To find which of 8 crystals of space group R3 reaches a formation energy of -2.077 eV/atom within 0.070 eV/atom, we ran PBE+D3(BJ) calculations in CP2K, one candidate at a time.

Each candidate's volume per atom had been calculated earlier. These values are given below.

| candidate | volume per atom (Å³) |
|---|---|
| Sn3Se5S | 25.259 |
| LuAl2GaO6 | 10.085 |
| AlGa2InSe6 | 22.379 |
| Li3SI | 20.095 |
| AlGa2InS6 | 18.787 |
| Al2GaInO6 | 9.870 |
| AlGaIn2S6 | 19.805 |
| AlGa2InO6 | 10.309 |

We used a trend from earlier results for crystals of space group R3: those with a larger volume per atom mostly have a higher formation energy.

First calculated was AlGaIn2S6, with a formation energy of -0.832 eV/atom. The value was above the target. We moved to a smaller volume per atom and took AlGa2InO6 (10.309 Å³), which gave -2.056 eV/atom. So this was the crystal in question, found after two runs.